### Finding a match in minimum direct gap among crystals of space group Imma

Here's a search through 9 crystals of space group Imma for a minimum direct gap of 0.421 eV (tolerance 0.100 eV). Each minimum direct gap is an r2SCAN calculation in VASP, done one candidate at a time.

Earlier calculations give the following formation energy for the candidates:

```
candidate  formation energy (eV/atom)
SrTiO3                        -3.4976
LiWBiO6                       -1.6663
LiMoBiO6                      -1.5546
PdPbS2                        -0.5052
LiBiTeO6                      -1.1429
LiWSbO6                       -1.9901
Ca3GeS                        -1.2600
LiWAsO6                       -1.8808
MgAlInO4                      -2.6689
```

What helps here is that, in earlier results for crystals of space group Imma, a higher formation energy has mostly come with a smaller minimum direct gap. So the formation energy can guide which one to check.

Starting with LiWBiO6, the calculated minimum direct gap is 1.959 eV. That's above the target. Next is PdPbS2, whose formation energy is higher at -0.5052 eV/atom, and it gives 0.485 eV. This one meets the target of 0.421 eV, so the search ends here after two runs.